Here we search for the share of Ga replaced by Al that gives Ga5SbP4 (Imm2) a lattice parameter c of 5.6162 Å, within 0.0060 Å, using GFN1-xTB in tblite 0.8.0. The choice is limited to 0, 20, 60, 80 and 100 %, the only settings at which runs can be made.

We start at 0 % and get 5.7330 Å. The first result, taken at an end of the range, was too high. That leaves settings on one side only, so we go on with 60 %, which yields 5.6385 Å.

Draw a straight line through the last two results: it hits the target near 74 %. The nearest setting we can use is 80 %, and it gives 5.6203 Å. This is within the tolerance, so the search stops here.

The following table summarises each run in the order of calculation.

| share replaced (%) | c (Å) |
|---|---|
| 0 | 5.7330 |
| 60 | 5.6385 |
| 80 | 5.6203 |